**Determination of the biaxial strain in the (0001) plane at which Ga2SeS (P-6m2) attains a target mean nearest-neighbour distance**

The aim was to find the biaxial strain in the (0001) plane for which the mean nearest-neighbour distance of Ga2SeS (P-6m2) equals 2.4061 Å to within 0.0007 Å. To this end, PET-OMat-S+D3(BJ) calculations were run with UPET 0.3.1. Only the settings -1.5, -1, -0.5 and 0 % can be used for the runs.

The search was started at 0 %. The result was 2.4110 Å. A value that is too high has been obtained up to this point. Since stretching a crystal usually moves its atoms apart, the setting -0.5 % is selected next, and the result is 2.4062 Å. The tolerance is met, and the search is concluded with two runs in total.